The question here is the biaxial strain in the (001) plane at which the density of Ti5Nb (Pmm2) comes to 5.57 g/cm³, within 0.01 g/cm³. It is answered by calculations with PBEsol in GPAW 26.7.0. Calculations can be done at -3, -2, -1 and 0 % and at no other setting.

The first run, at −3 %, gives 5.71 g/cm³.
It is known that stretching a crystal usually lowers its density. With the current value too high, the search continues at −1 %, which yields 5.58 g/cm³.
This is within the tolerance, and the search ends.